Tuning the maximum gap near the Fermi level of BeCl2 (Ibam) by means of the share of Cl replaced by Te

The aim here is to find the share of Cl replaced by Te at which BeCl2 (Ibam) has a maximum gap near the Fermi level of 8.0 eV, within 0.2 eV, using HSE06@PBE calculations in GPAW 26.7.0. The geometries used here were obtained from an earlier relaxation with r2SCAN+D3(BJ). Only the settings 0, 5, 12.5 and 25 % are available for runs in this workflow.

Starting at 12.5 % gives a value of 3.7 eV.

The result falls short of the target. To establish the direction, a further run is made at 0 %, returning 7.9 eV. This meets the target of 8.0 eV within the tolerance, which concludes the search.